**Searching over pressure for a target volume per atom in MoTeO6 (P4/mmm)**

The aim here is to find the pressure that gives MoTeO6 (P4/mmm) a volume per atom of 12.7 Å³, within 0.1 Å³. I ran the calculations with PET-OMat-S in UPET. Runs can be done at 0, 5, 10 and 20 GPa and at no other setting.

I started at 0 GPa, which gave 13.9 Å³. At this point the result was too high. It is known that pressure lowers the volume per atom, and that told me which side to search on. The next setting was 10 GPa, with a result of 13.2 Å³. Drawing a straight line through the last two results, I expected the target near 17.1 GPa. The closest setting I could use was 20 GPa, which gave 12.7 Å³. Since this lies within the tolerance, no further runs were needed. The search took three runs in total.